The search described below seeks the pressure at which WSi2 (I4/mmm) has a lattice parameter c of 7.7618 Å, within 0.0080 Å, with every run done with r2SCAN in VASP 6.6.1. Runs are available at 0, 5, 10, 15 and 20 GPa and at no other settings, which means the setting in question can only be one of these.

At 15 GPa, the first value obtained is 7.6827 Å. It is known that pressure usually shortens the lattice parameters. With the current value too low, this pointed the search toward 5 GPa, and the run there gave 7.7603 Å. Since the value is within the tolerance, the search ends at this run, having used two runs in total.